The question for Hf3AlN (Cmcm) is which share of Hf replaced by Zr puts its density at 7.88 g/cm³, allowing 0.30 g/cm³ either way. We find out with r2SCAN calculations in the unnamed plane-wave code. Only the settings 0, 33.3, 66.7, 83.3 and 100 % were available for the calculations.

Our first run is at 100 %, and it comes out at 5.97 g/cm³.

With the first run at an extreme setting and its value too low, every remaining setting lies on one side of it. Of these, we take 66.7 % next, and it gives 7.75 g/cm³.

Since the result now agrees with the target within the tolerance, no further runs are needed.